This brief looks for the pressure at which CdSnPbSe3 (I4mm) has a volume per atom of 24.384 Å³, to within 0.100 Å³. The calculations use PBEsol and are run with VASP 6.6.1. For reference, the available settings are 0, 2, 4 and 8 GPa, and no others.

Starting at 0 GPa, the calculation gives 25.920 Å³.

The value so far is too high. Since pressure lowers the volume per atom, the next run moves to 2 GPa, which gives 25.056 Å³.

A linear estimate from the last two runs puts the target near 3.6 GPa. The closest setting that can be used is 4 GPa, and it gives 24.335 Å³.

With this, the target of 24.384 Å³ is reached within the tolerance, and no further runs are needed.